Problem: find the biaxial strain in the (001) plane at which the mean nearest-neighbour distance of Ga (Cmce) reaches 2.4732 Å within 0.0030 Å. The mean nearest-neighbour distance is calculated with PBEsol in GPAW. The set of permitted settings is restricted to -4.5, -3, -1.5 and 0 %.

The first run, at 0 %, gives 2.4952 Å.

The setting -3 % is chosen next, since the value so far is too high and stretching a crystal usually moves its atoms apart. The calculation at -3 % gives 2.4526 Å.

A straight line through the last two runs reaches the target at about -1.5 %. The nearest available setting is -1.5 %, which gives 2.4724 Å.

With this result the target of 2.4732 Å is reached within the tolerance, and the search stops.